We search for the biaxial strain in the (0001) plane that brings the mean nearest-neighbour distance of SiGe7 (P3m1) to 2.458 Å, with a tolerance of 0.001 Å. Each run uses PBE in CP2K 2026.2. Only the settings -1, -0.5, 0, +0.5 and +1 % are available for runs.

We start at 0 % and obtain 2.465 Å. The value so far is too high. Since stretching a crystal usually moves its atoms apart, the next run uses -0.5 %. It gives 2.458 Å. The deviation from the target of 2.458 Å is within the tolerance, so no further runs are needed.